The question is which of 15 point defects in crystals that contain silicon has a maximum gap near the Fermi level of 1.7 eV, within 0.1 eV. It is answered by calculating the maximum gap near the Fermi level of the candidates one by one, with GFN1-xTB in tblite.

The distance to the site's neighbours of each candidate is known from earlier calculations and is listed in the following table.

| candidate | crystal structure | defect | mean distance to neighbours (Å) |
|---|---|---|---|
| SiGe2C3 | Cm | In-doped, cell of 36 atoms | 2.302 |
| Si7Ge3 | R3m | P-doped, cell of 30 atoms | 2.407 |
| Si7SnC8 | Cm | N-doped, cell of 32 atoms | 1.963 |
| Si2GeC3 | P3m1 | Ga-doped, cell of 24 atoms | 2.105 |
| Si3Ge4 | R3m | Sn-doped, cell of 42 atoms | 2.645 |
| SiGe | wurtzite | P-doped, cell of 48 atoms | 2.402 |
| Si3Ge7 | R3m | Ga-doped, cell of 30 atoms | 2.546 |
| SiC | P6_3mc | 25% N, −1.5% biaxial strain in the (0001) plane | 1.957 |
| Si2GeN4 | Pm | In-doped, cell of 28 atoms | 2.100 |
| Si3Ge2 | C2/m | 8.33% B | 2.148 |
| TiSi4C5 | R3m | Sb-doped, cell of 40 atoms | 2.113 |
| Si5Ge7 | P3m1 | Al-doped, cell of 36 atoms | 2.504 |
| Si | R-3m | C-doped, +1% biaxial strain in the (111) plane, cell of 32 atoms | 2.053 |
| SiC7 | P-43m | B-doped, cell of 32 atoms | 1.727 |
| Si4Ge5Sn | Cm | C-doped, cell of 30 atoms | 2.073 |

Earlier results for point defects in crystals that contain silicon show that those with a larger distance to the site's neighbours mostly have a smaller maximum gap near the Fermi level. This is used to guide the choice of the next candidate. The calculation is first made for Sb-doped TiSi4C5, giving 0.9 eV. The value is too low. The next candidate is therefore SiC with 25% N, whose distance to the site's neighbours of 1.957 Å is smaller, and 1.7 eV is found for it. With this crystal the target is reached, so no further candidates need to be calculated.